For WMoTe2SeS (P3m1), we seek the biaxial strain in the (0001) plane at which the band gap comes to 0.49 eV within 0.01 eV, using rev-vdW-DF2 calculations in VASP. Calculations are available only at 0, +0.5, +1 and +1.5 %, so the answer must be chosen from these settings.

In the first run, at 0 %, the value obtained is 0.52 eV. The opening run, at the outermost setting, returned a value that is too high. The remaining candidates all lie on one side of it, so +1 % follows, with a result of 0.39 eV. Between 0 % and +1 % the value passes the target, so the search continues at +0.5 %, which gives 0.47 eV. No available setting meets the target. The results for 0 % and +0.5 %, which are neighbouring settings, bracket 0.49 eV, but neither lies within the tolerance. The closer is +0.5 %, with 0.47 eV, and a straight line between the two results reaches 0.49 eV at about +0.30 %.